**Screening films that contain chlorine for a chosen electron affinity**

This search covers 11 films that contain chlorine. The target is an electron affinity of 5.00 eV, within 0.10 eV, and each candidate gets its own PBEsol run in GPAW. Earlier calculations give the band gap of each candidate. They are listed below.

| candidate | crystal structure | film | band gap (eV) |
|---|---|---|---|
| Na3Ag2Cl5(001) | – | 14 Å, Ag at the surface | 1.6 |
| AgCl(10-10) | wurtzite | 14.5 Å | 1.4 |
| Cs3Rb3IBr2Cl3(010) | Cmm2 | 8.7 Å | 3.9 |
| BaCSNCl(010) | P2_1/m | 4.6 Å | 4.1 |
| Zn6As3BrCl2(10-10) | P31m | 6.2 Å | 1.4 |
| KAuCl2(001) | – | 12 Å, Au at the surface | 0.7 |
| K3Se2Cl3O7(010) | – | 8 Å, Se at the surface | 2.4 |
| CsLi2Cl3(110) | Cmcm | 14.6 Å | 5.3 |
| CsAgCl2(001) | Cmcm | 5.5 Å | 2.9 |
| Na2MgCl4(100) | Pbam | 17.2 Å | 4.0 |
| Mg2PCl(11-20) | P-6m2 | 9.0 Å | 1.8 |

In films that contain chlorine, a smaller electron affinity mostly goes with a larger band gap, according to earlier results. This guides the search.

1. We start with CsAgCl2(001), which gives 2.58 eV.
2. This is too low, so we pick a crystal with a smaller band gap: KAuCl2(001), at 0.7 eV. It gives 6.01 eV.
3. Above target. Na3Ag2Cl5(001) has a larger band gap, 1.6 eV, and gives 4.21 eV.
4. Since the result is too low, the next candidate has a smaller band gap: AgCl(10-10), at 1.4 eV, giving 4.97 eV.

This crystal fits, and the search is done after four runs.